Adjusting the surface energy of ZrTiN2 (R-3m) by thickness of a film with (11-20) faces

This section follows a search for the thickness of a film with (11-20) faces at which the surface energy of ZrTiN2 (R-3m) equals 2.784 J/m² within 0.009 J/m², using PBEsol in VASP 6.6.1. Runs exist for 4.7, 6.2, 7.8 and 9.3 Å and for no other settings, so the question has to be answered on this grid.

We start at 7.8 Å and obtain 2.883 J/m². The result is too high, but from one point we cannot yet see the direction. A second run at 4.7 Å gives 2.957 J/m². The direction was wrong, and we switch to 9.3 Å, on the other side. There the value is 2.781 J/m². Since this lies within the tolerance, no further runs are needed. In total the search took three runs.